Our goal here: a density of 3.8 g/cm³ for Sc2AlGa (Cmmm), within 0.3 g/cm³, by choosing the right share of Sc replaced by Hf. All runs are done with MACE-MPA-0 in MACE. The settings we are able to run are 0, 25, 50, 75 and 100 %, and no others.

Starting at 100 %, we obtain 10.2 g/cm³. The first run, at the outermost setting, gave a value that is too high. With that, the search can only move in one direction. Next comes 50 %, with a result of 7.1 g/cm³. We moved in the right direction but are not there yet. The next run, further on at 25 %, gives 5.6 g/cm³. The direction was right but the step was too small. Going on to 0 %, we get 4.0 g/cm³. That is close enough to 3.8 g/cm³, and the search ends after four runs.

The following table gives each run mentioned so far, in the order in which it was made.

```
share replaced (%)  density (g/cm³)
100                            10.2
50                              7.1
25                              5.6
0                               4.0
```